### Minimum direct gap of Si3N4 (P6_3/m) as a function of pressure

At what pressure does the minimum direct gap of Si3N4 (P6_3/m) equal 4.60 eV to within 0.01 eV? This is determined by WC calculations in FLEUR. The atomic positions and cell shapes come from an earlier relaxation with r2SCAN. Runs can be performed at 0, 5, 10 and 15 GPa, and at no other setting.

The first run, at 0 GPa, gives 4.42 eV.
With 5 GPa, the next run gives 4.49 eV. This setting was chosen because the first run, made at the outermost available setting, gave a value below the target, which leaves settings on one side only.
From the last two runs a linear estimate gives about 12.9 GPa, so the next run is at 15 GPa, the nearest setting to it. It returns 4.60 eV.
The deviation from 4.60 eV is within the tolerance. The search is complete after three runs.